Which of 12 crystals of three elements has a minimum direct gap of 2.08 eV, within 0.10 eV? Calculations with PBEsol in Elk are run for one candidate at a time. All calculations start from structures that had been relaxed with r2SCAN. For each candidate the mean atomic mass is known in advance, as listed below.

| candidate | mean atomic mass (u) |
|---|---|
| ScPdSb (half-Heusler) | 91.05 |
| LaScO3 (P3m1) | 46.37 |
| RbMgF3 (cubic perovskite) | 33.35 |
| ScPdAs (half-Heusler) | 75.43 |
| ZnCdTe2 (P-4m2) | 108.25 |
| Y3InN4 (R-3m) | 54.70 |
| KAgI2 (P-3m1) | 100.19 |
| ZrTeO (half-Heusler) | 78.27 |
| Mg3ZnTe4 (Cmmm) | 81.09 |
| SrCa2N2 (P-3m1) | 39.16 |
| TaRuBi (half-Heusler) | 163.67 |
| Sr2SO (P4/mmm) | 55.82 |

Earlier work on crystals of three elements links the mean atomic mass to the minimum direct gap inversely. Where the mean atomic mass is higher, the minimum direct gap mostly falls. This guides the selection.

1. TaRuBi is calculated first. The result is 0.75 eV.
2. This result is too low. A crystal with a lower mean atomic mass is taken next. This is ZnCdTe2, with a mean atomic mass of 108.25 u, and it gives 0.72 eV.
3. Contrary to the expected trend, ZnCdTe2 takes the value further from the target. This shows that the mean atomic mass is not the only factor. The search continues. Since the result is too low, a candidate with a lower mean atomic mass is chosen. Mg3ZnTe4 has a mean atomic mass of 81.09 u and gives 0.45 eV.
4. The result for Mg3ZnTe4 moved away from the target, against the rule of thumb. The mean atomic mass is therefore not all that counts. The search goes on. Since the result is too low, a candidate with a lower mean atomic mass is chosen. LaScO3 has a mean atomic mass of 46.37 u and gives 3.70 eV.
5. A linear estimate based on the two most recent results suggests a mean atomic mass of about 63.68 u. The nearest remaining crystal is Sr2SO, whose mean atomic mass is 55.82 u. It gives 2.13 eV.

This crystal is therefore the one sought, and the search ends.